**A crystal with the wanted elastic constant C11 among crystals that contain scandium**

Goal: find which of 9 crystals that contain scandium has an elastic constant C11 of 165.0 GPa, within 10.0 GPa. We calculate the elastic constant C11 one candidate at a time with PET-OMat-S in UPET.

Below, the table gives each candidate with its formation energy from earlier calculations.

| candidate | structure | formation energy (eV/atom) |
|---|---|---|
| Sc2CuSiN4 | P-6m2 | -0.755 |
| Sc3Al3Ga2Ru | P-62m | -0.649 |
| ScTaPd2Si2 | R3m | -0.562 |
| ScTaPd2Pb2 | R3m | -0.267 |
| Ba2ScAsC | P-6m2 | -0.062 |
| ScPd7As2 | I4/mmm | -0.586 |
| YSc2Al2N5 | R3m | -1.511 |
| Li6ScPb | R-3m | -0.036 |
| YScInN3 | P3m1 | -1.133 |

Earlier results for crystals that contain scandium show that those with a higher formation energy mostly have a lower elastic constant C11. This guides the choice of candidates. The calculation for ScTaPd2Si2, our first pick, gives 218.2 GPa. The result lies above the target. Next is ScTaPd2Pb2, whose formation energy is higher (-0.267 eV/atom), and it yields 162.9 GPa. That matches 165.0 GPa, and the search ends with this crystal after two runs.